Using MACE-MPA-0 in MACE, we compute the maximum zone-centre phonon frequency without LO shift of 12 crystals that contain potassium one by one until a candidate reaches 172 cm⁻¹ within 30 cm⁻¹. We list the bulk modulus of all candidates, taken from earlier calculations, in the table below.

```
candidate          bulk modulus (GPa)
KZrTiBiO6 (Cm)                  61.56
KFe2Hg9 (P6/mmm)                27.04
K2Ca2AsP (P4mm)                 23.41
K3I2Cl (P-3m1)                  12.92
KH (rock salt)                  20.94
KNi2Sb2P2 (Immm)                44.39
KScHf2O6 (Amm2)                133.16
CsKNb2O6 (P4/mmm)              158.46
KLaTa2O6 (P4/mmm)              191.24
Rb3K3Ag2O2 (P4mm)               13.38
KLiTa2O6 (Pmm2)                139.03
KHf2BiO6 (C2/m)                 96.02
```

Earlier results for crystals that contain potassium show that those with a higher bulk modulus mostly have a higher maximum zone-centre phonon frequency without LO shift, and this guides the choice of candidates. KZrTiBiO6 comes first, with a calculated maximum zone-centre phonon frequency without LO shift of 814 cm⁻¹. The value exceeds the target. We therefore choose K3I2Cl, whose bulk modulus is lower at 12.92 GPa, and obtain 161 cm⁻¹. The crystal thus meets the target of 172 cm⁻¹, and no further candidate is needed.